Search over biaxial strain in the (0001) plane for a target mean nearest-neighbour distance in GaSe (R3m)

Calculations with optB88-vdW in SIESTA determine at which biaxial strain in the (0001) plane the mean nearest-neighbour distance of GaSe (R3m) comes to 2.4878 Å within 0.0010 Å. The available settings are limited to -2, -1, 0, +1 and +2 %.

A first run at 0 % gives a value of 2.4985 Å. We know that stretching a crystal usually moves its atoms apart. As the present value is too high, the search continues with -1 % and obtains 2.4914 Å.

Since the previous step falls short, we proceed in the same direction to -2 %, which yields 2.4850 Å. The target of 2.4878 Å falls between the results of the adjacent settings -2 % and -1 %. Both miss the tolerance, so the search finds no suitable setting. The best of the two is -2 %, which gives 2.4850 Å, and a straight line between the results meets the target at about -1.6 %.

The table that follows gives each run described above, in chronological order.

| strain (%) | mean nearest-neighbour distance (Å) |
|---|---|
| 0 | 2.4985 |
| -1 | 2.4914 |
| -2 | 2.4850 |